Finding the pressure at which SrAl2PbO6 (P4/mmm) reaches a given lattice parameter a

At what pressure does the lattice parameter a of SrAl2PbO6 (P4/mmm) reach 3.739 Å, to within 0.002 Å? We answer this with calculations using PET-OMAD-S in UPET. Only the settings 0, 1.5, 3 and 6 GPa are open to calculation, so the search proceeds over this list alone.

Starting at 1.5 GPa, we find 3.770 Å. At this stage the value is too high. It is known that pressure usually shortens the lattice parameters, and so the setting 3 GPa should bring the value closer to the target. The run gives 3.758 Å. The straight line through the two latest runs meets the target at about 5.4 GPa. Taking the nearest available setting, 6 GPa, we find 3.738 Å. The result lies within the tolerance, and the search for 3.739 Å is complete after three runs.

All of the runs described above appear in the following table, kept in their original order.

| pressure (GPa) | a (Å) |
|---|---|
| 1.5 | 3.770 |
| 3 | 3.758 |
| 6 | 3.738 |